This search targets a minimum direct gap of 5.35 eV, within 0.10 eV, among 9 crystals that contain silicon. Each candidate is calculated separately with RPBE in GPAW 26.7.0. Prior relaxation of the structures used LDA.

For all candidates, the mean atomic mass is available beforehand:

| candidate | structure | mean atomic mass (u) |
|---|---|---|
| SnSiO4 | C2 | 35.1 |
| Si2N2O | Cmc2_1 | 20.0 |
| Si2CO6 | C2 | 18.2 |
| SiC | R-3m | 20.0 |
| YNbSiGeO8 | I-4m2 | 34.2 |
| SnSiO4 | P-6m2 | 35.1 |
| Si2GeO6 | C2 | 25.0 |
| SiGeO4 | P-6m2 | 27.5 |
| Si11Sn | R3 | 35.6 |

Prior data on crystals that contain silicon link a higher mean atomic mass with a smaller minimum direct gap in most cases. This relation directs the search. Starting with SnSiO4 (P-6m2), we obtain a minimum direct gap of 3.10 eV. Too low: the next candidate needs a lower mean atomic mass. SiGeO4, at 27.5 u, yields 4.48 eV. This is too low, so a crystal with a lower mean atomic mass follows: Si2GeO6, with 25.0 u. It gives 5.28 eV. With the target of 5.35 eV met, this crystal is the one sought, found after three runs.